Problem: find a crystal among 13 crystals of space group I-4m2 with a band gap of 0.644 eV, within 0.100 eV. Method: calculate the band gap with PBE in GPAW, candidate by candidate. These calculations use structures that had already been relaxed with PBEsol.

Each candidate's mean atomic mass is already available, as the table shows.

```
candidate  mean atomic mass (u)
ZrHfSe4                      98
Sc2GeTe4                     96
Ga2InAs2P                    73
Ga3AsP2                      58
AlIn2AsP2                    66
Si2Ge3Sn                     65
Al2InN3                      35
KMnAgS2                      53
SiGeO4                       27
Si2GeSnO8                    31
AlGa2N3                      35
Ta3WSi4C8                    58
Zr2SiPbO8                    45
```

The choice is guided by earlier results for crystals of space group I-4m2, in which a higher mean atomic mass mostly comes with a smaller band gap. First, Ta3WSi4C8 is calculated. The result is 0.000 eV. This is too low, so the next candidate should have a lower mean atomic mass: Zr2SiPbO8, with 45 u. It gives 2.230 eV. A linear estimate based on the last two results points to a mean atomic mass of about 54 u. We take KMnAgS2, whose mean atomic mass of 53 u is closest among those left, and get 0.713 eV. No further crystals need to be checked, since this one is within the tolerance of the target.